The aim is to find the biaxial strain in the (001) plane at which Ti2Cd (I4/mmm) has an electron mean free path at 300 K of 5.69 nm, to within 0.09 nm. Each trial setting is calculated with PBEsol using the unnamed code. Runs are available at -0.8, 0, +0.8 and +1.6 % and at no other settings.

Starting at +0.8 %, we get a result of 6.19 nm.

The result is higher than wanted. Which way to move is not yet known from one run, so the next calculation is at 0 %. It gives 6.72 nm.

The linear estimate from the last two runs is about +1.55 %. The nearest setting we can use is +1.6 %, and it gives 5.64 nm.

The result is close enough to the target of 5.69 nm, and no further runs are needed.